The goal is the biaxial strain in the (001) plane at which SrCaTiPbO6 (I-4) has a density of 6.31 g/cm³, to within 0.01 g/cm³. Each run uses r2SCAN in the unnamed plane-wave code. Runs are possible only at -2.25, -1.5, -0.75 and 0 %.

The first run, at 0 %, gives 6.18 g/cm³.

So far the result is too low. We know that stretching a crystal usually lowers its density. That points to -1.5 %, which gives 6.30 g/cm³.

That is within the tolerance, so no further run is needed. Total: two runs.